The task is to pick, from 8 crystals with the cubic perovskite structure that contain fluorine, a crystal with a minimum direct gap of 6.72 eV within 0.20 eV. We calculate the minimum direct gap with LDA in GPAW, one candidate at a time. Earlier calculations give the volume per atom for every candidate, as listed in the following table.

| candidate | volume per atom (Å³) |
|---|---|
| CsSrF3 | 20.1 |
| CsCdF3 | 16.8 |
| LiPbF3 | 11.0 |
| CsSnF3 | 19.7 |
| KMgF3 | 11.9 |
| CsPbF3 | 21.0 |
| CaLiF3 | 9.7 |
| BaLiF3 | 12.0 |

In earlier results for crystals with the cubic perovskite structure that contain fluorine, the volume per atom and the minimum direct gap mostly move in opposite directions, those with a larger volume per atom having a smaller minimum direct gap. We follow this trend in choosing.

1. A first calculation for KMgF3 yields a minimum direct gap of 7.75 eV.
2. Since the result is too high, we move to BaLiF3, whose volume per atom of 12.0 Å³ is larger. Its result is 6.58 eV.

It matches the target of 6.72 eV, and the search stops with this crystal.